# Finding the biaxial strain in the (010) plane that gives WMo7N8 (Cm) the wanted strain normal to the plane

At which biaxial strain in the (010) plane does WMo7N8 (Cm) have a strain normal to the plane of −0.80 %? We accept a deviation of 0.20 %. The calculations use r2SCAN in VASP. The available settings are -3, -1.5, +1.5 and +3 %. No other values can be used.

We start at −1.5 %. The result is 1.62 %. With +3 % we get −1.67 %. We chose this setting because the last value was too high and a crystal that is stretched in a plane usually gets thinner across it.

A linear estimate from the last two runs gives about +1.8 %. The nearest setting available is +1.5 %. There we get −0.91 %. We are close enough to −0.80 % now, so we stop. In total we made three runs.